Finding the biaxial strain in the (001) plane that gives TiTaMo4 (P2/m) a set volume per atom

We sought the biaxial strain in the (001) plane at which the volume per atom of TiTaMo4 (P2/m) reached 15.29 Å³ to within 0.02 Å³, using LDA calculations in SIESTA 5.4.2. The available runs covered -1.5, -0.75, 0, +0.75 and +1.5 % and no other settings.

We started at 0 %, which gave 15.40 Å³. Because stretching a crystal usually gives it more volume, and the value so far was too high, we moved to -1.5 %. It gave 15.19 Å³. Following a straight line through the previous two runs to about -0.79 %, we ran at the nearest setting, -0.75 %, and obtained 15.29 Å³. This met the target of 15.29 Å³ within the tolerance after three runs in total.